At which biaxial strain in the (100) plane does the volume per atom of SiSn3 (P-4m2) come to 32.16 Å³, to within 0.09 Å³? Calculations with PBE in Quantum ESPRESSO are used to find out. Settings other than -4.5, -3, -1.5 and 0 % cannot be run.

Run 1 at −4.5 % gives 30.37 Å³.

Given that the present value is too low and that stretching a crystal usually gives it more volume, the appropriate next setting is −3 %. It gives 30.96 Å³.

A straight line through the last two points meets the target at about +0.1 %, so the next run is at 0 %, the nearest available setting. It gives 32.16 Å³.

The deviation from the target is within the tolerance, which ends the search.

The table below gives the complete sequence of runs.

| strain (%) | volume per atom (Å³) |
|---|---|
| −4.5 | 30.37 |
| −3 | 30.96 |
| 0 | 32.16 |